Our task is to locate the biaxial strain in the (0001) plane that brings the minimum direct gap of TiPbCl6 (R3) to 2.089 eV, within 0.006 eV, by means of rev-vdW-DF2 calculations in Quantum ESPRESSO. The admissible settings for a run are 0, +1, +2 and +3 %. No other values can be treated.

We begin at +1 %, which yields 2.051 eV. Because the value is too low and its dependence on the setting is not yet known, a second run follows at +2 %. It gives 2.078 eV.

The last step went in the right direction but not far enough, so we go further, to +3 %. This gives 2.110 eV. No available setting meets the target of 2.089 eV. It lies between the results for the neighbouring settings +2 % and +3 %, but both fall outside the tolerance. The nearest result is that for +2 %, namely 2.078 eV, and linear interpolation places the target at about +2.3 %.